Finding a crystal with a wanted volume per atom among crystals of space group R3m

Sought: a crystal among 15 crystals of space group R3m with a volume per atom of 30.3 Å³, to within 0.8 Å³. Calculations use PBEsol in VASP 6.6.1, one candidate after another.

Each candidate comes with a known mean atomic mass:

| candidate | mean atomic mass (u) |
|---|---|
| YAgTeS | 89.1 |
| Si6PbC7 | 32.8 |
| GaIn4N5 | 59.9 |
| Cs3RbAu7Sn2 | 161.6 |
| Ga2O3 | 37.5 |
| MgZn3CdTe5 | 97.1 |
| GaAlSb2 | 85.1 |
| Zn4SnO5 | 46.0 |
| GaAuNCl | 79.0 |
| Ta2Nb2VC5 | 65.9 |
| Al4As3P | 45.5 |
| Al8SbAs3P4 | 42.9 |
| CdGe3S4 | 57.3 |
| AlHO2 | 15.0 |
| Na2Ti3Cl8 | 36.4 |

Earlier results for crystals of space group R3m show that those with a higher mean atomic mass mostly have a larger volume per atom, and this guides the choice.

1. The search starts with AlHO2, which gives 7.8 Å³.
2. That is too low, so a crystal with a higher mean atomic mass comes next: MgZn3CdTe5, with 97.1 u. It gives 30.2 Å³.

This crystal meets the target within the tolerance, which ends the search.